**Finding the share of Al replaced by In that gives ScAl3O6 (R3) a set mean nearest-neighbour distance**

We sought the share of Al replaced by In at which the mean nearest-neighbour distance of ScAl3O6 (R3) reached 1.96 Å to within 0.01 Å, using PBEsol calculations in VASP. Only the settings 0, 33.3, 66.7 and 100 % were accessible to the calculations.

The search began at 100 %, with a result of 2.10 Å.

Because the first run, at an extreme setting, already gave a value that was too high, the search could only move in one direction. 33.3 % came next and gave 1.96 Å.

This was within the tolerance, and the search ended after two runs.